So, for AlRu (CsCl type): which uniaxial strain along z brings its pressure to 6.5 GPa, to within 0.5 GPa? We'll work it out with LDA, using the unnamed code. Keep in mind that the choices are -3, -2.5, -2, -1.5, -1, -0.5, +0.5, +1, +1.5, +2, +2.5 and +3 %. We can't do a run at any other setting.

At -2 %, the result is 4.9 GPa. The value so far is too low, and we know that stretching a crystal lowers the pressure in it. That points us to -3 %, which gives 7.6 GPa. The linear estimate from the last two runs puts the target at about -2.59 %. At -2.5 %, the nearest option, we get 6.3 GPa. This is close enough to 6.5 GPa, within the tolerance, so the search is done after three runs.